### Determination of the thickness of a film with (10-10) faces that yields a target mean nearest-neighbour distance in Ta2C (CdI2 type)

The target is a mean nearest-neighbour distance of 2.154 Å for Ta2C (CdI2 type), within 0.002 Å. The corresponding thickness of a film with (10-10) faces is located by a sequence of MACE-MPA-0 calculations in MACE. The set of settings at which runs are possible is limited to 5.4, 8, 10.7 and 13.4 Å.

The search begins at 8 Å, where the value is 2.139 Å.
The first result lies below the target, but the direction in which to proceed cannot be inferred from one run. At 10.7 Å, the value is 2.153 Å.
The result is within the tolerance, so the search is complete after two runs.